Screening crystals that contain germanium for a target volume per atom

Among 16 crystals that contain germanium, the search looks for a volume per atom of 25.305 Å³, within 0.600 Å³. Each candidate is calculated in turn with rev-vdW-DF2 in VASP. Known mean atomic masses of the candidates:

```
candidate,structure,mean atomic mass (u)
Ge2Te5SeC,P3m1,97.1
ScGaGe2Se5,P3m1,72.8
SiGeSb2,R3m,86.1
Ge2BrN,Pmn2_1,59.8
Si3Ge2PbC2,P3m1,57.6
GePbS2,Pmc2_1,86.0
Sc2Ge2S5,P-3m1,43.9
GeSn3C2,P6_3mc,75.5
Ge2BiSb3Te8,R3m,124.3
GeSnSe2,P4/nmm,87.3
ScGe3BiTe6,R3m,112.5
SiGeSn3C3,P3m1,61.6
Ge4Te2SeS,Pm,82.1
Sc2Ge2Te5,R3m,97.0
GeSnPI,Pmn2_1,87.3
GeS,Cmcm,52.3
```

Earlier results for crystals that contain germanium show that those with a higher mean atomic mass mostly have a larger volume per atom. This guides the choice here.

First: Sc2Ge2S5, with a volume per atom of 20.666 Å³. The result falls short, so the search moves to a higher mean atomic mass: SiGeSn3C3 (61.6 u) yields 17.238 Å³. The result for SiGeSn3C3 moved away from the target, against the rule of thumb. Mean atomic mass is not all that counts. The search goes on. To bring the value up, Ge2Te5SeC follows, whose mean atomic mass of 97.1 u is higher. Result: 25.246 Å³. The match to 25.305 Å³ identifies this crystal as the one sought. Three runs were made in all.